### Search among crystals of space group P2/m for a given maximum zone-centre phonon frequency without LO shift

This section looks among 10 crystals of space group P2/m for one whose maximum zone-centre phonon frequency without LO shift lies within 20 cm⁻¹ of 277 cm⁻¹. Each candidate was calculated in turn with PET-MAD-S 1.6 in UPET.

Earlier calculations provide the following values of the bulk modulus for the candidates.

```
candidate  bulk modulus (GPa)
Ti3WO8                    223
WMo3N4                    307
TaNbMo2                   154
Cs5RbI6                    12
KSc2AgTe4                  36
Zr4Si3Ge                  102
Hf3Nb3CN5                 232
V6CN5                     276
AlAgB4C4                  151
BaSrSi4                    51
```

Earlier results for crystals of space group P2/m show that those with a higher bulk modulus mostly have a higher maximum zone-centre phonon frequency without LO shift, and I used this to guide the choice.

1. I began with BaSrSi4, which gave 410 cm⁻¹.
2. This is too high, so I turned to a crystal with a lower bulk modulus: Cs5RbI6, whose bulk modulus is 12 GPa. It gave 76 cm⁻¹.
3. From the last two results, a linear estimate pointed to a bulk modulus of about 35 GPa. Among the remaining candidates, KSc2AgTe4 was closest, with 36 GPa, and its result was 264 cm⁻¹.

This crystal is the one that was sought, and the search ended after three runs.